This search goes through 11 crystals that contain tellurium one at a time, calculating the mean nearest-neighbour distance with PET-MAD-S 1.6 in UPET 0.3.1, until one reaches 2.33 Å within 0.03 Å.

The mean atomic mass is already known for each candidate:

| candidate | mean atomic mass (u) |
|---|---|
| MgSnTeC (R3m) | 70.7 |
| MoTeO6 (Pmm2) | 39.9 |
| Li2WGeTe6 (R3) | 103.6 |
| ZnCd2Te3 (Imm2) | 112.2 |
| MgBeHg2Te4 (P3m1) | 118.1 |
| Pb4TeSe2S (P4mm) | 143.3 |
| Cd5Te4S (R3m) | 110.5 |
| SnPb4Te4Se (Imm2) | 153.7 |
| Cd3TeSe2 (P6_3mc) | 103.8 |
| Mg2Hg2TeSe3 (Cm) | 101.8 |
| Ru2Sb2TeS (P2_1) | 100.9 |

Earlier results for crystals that contain tellurium suggest that the mean nearest-neighbour distance is mostly larger where the mean atomic mass is higher, and the search uses this as a guide. For Cd5Te4S, the first candidate, the mean nearest-neighbour distance is 2.75 Å. The result is above the target, so we moved to MgSnTeC, whose mean atomic mass is lower at 70.7 u. It gives 2.32 Å. So this is the one, and the search is complete after two runs.